We search 15 crystals of space group I-4m2 for a crystal with a formation energy of -3.0557 eV/atom, accepting deviations up to 0.1000 eV/atom. Each candidate is calculated separately with PBEsol in Quantum ESPRESSO.

The starting point is the volume per atom of the candidates, taken from earlier calculations and given in the following table.

```
candidate    volume per atom (Å³)
GaSb2AsP2                  25.550
Cd5SeS4                    25.480
Mg2BiSbN4                  12.432
GaIn2As2P                  25.390
Zn7Se2S5                   20.048
Zn2BeSeS2                  18.369
NbAlO4                     11.424
Al2InSb2As                 28.519
Ag2PdGeO4                  12.007
ScNbSi2O8                  10.364
BaNbMnAs2                  21.751
ZrAsN2Cl                   16.306
GaIn4SbAs4                 28.238
Zr2SiPbO8                  12.403
MgPb4Te3Se2                38.372
```

Among crystals of space group I-4m2, a larger volume per atom has in earlier results mostly gone together with a higher formation energy. The search uses this to decide which candidate to try.

1. The search starts with Zn2BeSeS2, whose formation energy is calculated to be -0.8166 eV/atom.
2. To bring the value down toward the target, a crystal with a smaller volume per atom is chosen next: ScNbSi2O8, at 10.364 Å³, which gives -2.9960 eV/atom.

The crystal therefore matches the target within the tolerance and is the one the search was looking for.